Target: a mean nearest-neighbour distance of 2.797 Å for Cs2O (R-3m), within 0.002 Å. Setting varied: biaxial strain in the (0001) plane. Each run is calculated with PBEsol in the unnamed code. The workflow accepts -1.2, 0, +1.2 and +2.4 % as settings and no others.

At 0 %, the first run yields 2.812 Å. It is known that stretching a crystal usually moves its atoms apart. As the value so far is too high, -1.2 % is the appropriate next setting. It yields 2.798 Å. This value is close enough to the target, and the search stops here.